Finding the thickness of a film with (100) faces that gives ZnAlNO (Pca2_1) a chosen minimum direct gap

The aim was to find the thickness of a film with (100) faces that brings the minimum direct gap of ZnAlNO (Pca2_1) to 1.916 eV, within 0.020 eV. I calculated it with LDA in CP2K. I had relaxed the crystal structures with HSE06 before these calculations. The answer has to come from runs at 5.5, 8.2, 11 and 13.7 Å, as I cannot run at any other setting.

My first run was at 13.7 Å, and the result is 1.762 eV. The first run was at an extreme setting and gave a value that was too low. Only settings on one side of it remain, so I continued with 11 Å, which gives 1.792 eV. The last step went the right way but not far enough, so I ran 8.2 Å, further on. It gives 1.908 eV. This is within the tolerance, so I ended the search here.